At which pressure does the volume per atom of TiTaNbN3 (P3m1) come to 9.959 Å³, within 0.030 Å³? This was answered with PBEsol calculations in VASP. Runs were possible only at 0, 5, 10 and 20 GPa.

The first run, at 0 GPa, gave 10.114 Å³. The last value came out too high. As pressure lowers the volume per atom, the appropriate side was clear, and 10 GPa produced 9.827 Å³. A straight line through the two latest runs gave about 5.4 GPa for the target, so the next run was at 5 GPa, the closest available. It gave 9.966 Å³. This was within the tolerance, and the search for 9.959 Å³ ended after three runs.